### The lattice parameter a of WSiGe (I4mm) as a function of pressure

At which pressure does the lattice parameter a of WSiGe (I4mm) come to 3.2082 Å, within 0.0030 Å? We answer this with calculations using r2SCAN in the unnamed code. The settings available for the runs were 0, 3, 6 and 12 GPa, and no others.

Starting with 3 GPa, we get 3.2518 Å.

The value so far is too high. Since pressure usually shortens the lattice parameters, the next setting should lie on the side that corrects this, so we try 6 GPa, which gives 3.2369 Å.

The straight line through the last two points meets the target at roughly 11.8 GPa. At 12 GPa, the closest available setting, the result is 3.2093 Å.

Since the result now agrees with the target within the tolerance, no further runs are needed.